The candidates are 13 films that contain oxygen. The goal is an ionisation energy of 5.932 eV, within 0.100 eV. Each candidate is calculated separately with PBE in the unnamed plane-wave code. Each candidate has a mean nearest-neighbour distance from earlier calculations. These values are collected in the following table.

| candidate | crystal structure | film | mean nearest-neighbour distance (Å) |
|---|---|---|---|
| Sr4As2O(100) | I4/mmm | 4.9 Å | 2.7468 |
| SnSiO4(010) | Cmmm | 9.8 Å | 1.8628 |
| RbBiO2(001) | C2/c | 10.1 Å | 2.2754 |
| MgZn2CdO4(110) | Amm2 | 7.7 Å | 1.9389 |
| In2CO(11-20) | P3m1 | 7.4 Å | 2.1558 |
| AlGaTeO6(100) | P-42_1m | 9.1 Å | 1.8978 |
| GdScO3(100) | Pnma | 5.8 Å | 2.0529 |
| Ta2O5(100) | Cmmm | 5.8 Å | 1.9248 |
| SrCu2O3(100) | Pmmn | 8.0 Å | 1.9899 |
| YAlO3(11-20) | R-3c | 8.0 Å | 1.9454 |
| InGaZnO4(11-20) | R3m | 5.0 Å | 1.9531 |
| ScPO4(100) | I-4 | 8.6 Å | 1.6025 |
| ScInCdO4(11-20) | R3m | 3.5 Å | 2.0610 |

Earlier results for films that contain oxygen show that those with a larger mean nearest-neighbour distance mostly have a lower ionisation energy. This guides the choice of candidates.

The first calculation is for RbBiO2(001). The ionisation energy is 4.342 eV.

The result lies below the target. The search moves to a smaller mean nearest-neighbour distance. The next candidate is InGaZnO4(11-20), with 1.9531 Å. It yields 5.864 eV.

This crystal is the one that was looked for. The search ends here.